## Locating the biaxial strain in the (11-20) plane at which In2O3 (P3_121) reaches the wanted density

Goal: find the biaxial strain in the (11-20) plane at which the density of In2O3 (P3_121) reaches 7.21 g/cm³, within 0.01 g/cm³. We run MACE-MPA-0 calculations in MACE 0.3.16. We can run the calculations only at -1, -0.5, 0, +0.5 and +1 %.

The run at -0.5 % gives 7.29 g/cm³. The value so far is too high. Since stretching a crystal usually lowers its density, the next run moves to +0.5 %, which gives 7.21 g/cm³. The value is close enough to 7.21 g/cm³, so the search closes after two runs.